**Finding the pressure that gives Sn2Se3S (P3m1) a desired minimum direct gap**

The question addressed here is at which pressure the minimum direct gap of Sn2Se3S (P3m1) reaches 1.22 eV, within 0.02 eV, and it is answered by r2SCAN+rVV10 calculations in VASP 6.6.1. The calculations start from crystal structures that had already been relaxed with PBE+D3(BJ). Calculations are available only at 0, 1.5, 3, 4.5 and 6 GPa, so the answer can be given only in terms of these settings.

The search begins at 3 GPa, where the calculation yields 1.08 eV. This value is below the target, and to find out which way to proceed a second run is made at 6 GPa, which gives 0.74 eV. From a straight line through the last two results, the target should be reached at about 1.8 GPa, and the run at the nearest available setting, 1.5 GPa, yields 1.17 eV. The change went the right way without going far enough, so a run further along, at 0 GPa, follows. It gives 1.21 eV. No further calculation is required, as this result already lies within the tolerance.